For Mo2TeSe2S (P3m1), we search for the biaxial strain in the (0001) plane that gives a volume per atom of 20.174 Å³, with a tolerance of 0.030 Å³. The calculations use PBE+D3(BJ) in VASP. You can pick from 0, +0.5, +1 and +1.5 %, and no other settings are possible for the runs.

Our starting point is 0 %, with a result of 20.074 Å³. It helps to remember that stretching a crystal usually gives it more volume. Our value is too low, so +0.5 % is the next setting on the right side, and it gives 20.239 Å³. Between 0 % and +0.5 % there is no further setting to try, and neither of them lands within the tolerance of the target. Of the two, +0.5 % comes closest with 20.239 Å³. If we draw a straight line between the results, 20.174 Å³ is reached at about +0.30 %.